Calculations with PBEsol in VASP, one candidate at a time, are to find which of 12 crystals that contain barium has a formation energy of -2.0270 eV/atom within 0.0900 eV/atom. For each candidate the volume per atom is known from earlier calculations and appears in the following table.

```
candidate  structure  volume per atom (Å³)
Ba2TaIrO6     P4/mmm                 13.28
Ba2TaGaO6     P4/mmm                 13.24
BaCaTi2O6      I-42m                 11.96
BaPd2GeP        P4mm                 19.68
BaMg3S4        Pm-3m                 22.20
Ba2HfRuO6      Fm-3m                 13.32
BaLi2O2     I4_1/amd                 15.48
BaCr2Sb2S     P4/mmm                 23.38
BaNa2NCl      P4/mmm                 23.90
BaRh2Bi2      I4/mmm                 25.43
BaFeSn2O6     P4/mmm                 13.33
Ba2TiVS6       P-3m1                 21.48
```

The choice is guided by earlier results for crystals that contain barium, in which the formation energy is mostly higher where the volume per atom is larger.

The first candidate is BaCaTi2O6, with a formation energy of -3.2058 eV/atom. Since the result is too low, BaPd2GeP is taken next, with its larger volume per atom of 19.68 Å³. It gives -0.7221 eV/atom. A straight line through the two latest results suggests a volume per atom near 15.62 Å³. The remaining crystal closest to it is BaLi2O2 (15.48 Å³), with a result of -2.0166 eV/atom. The crystal sought is thus found, its value meeting the target of -2.0270 eV/atom within the tolerance.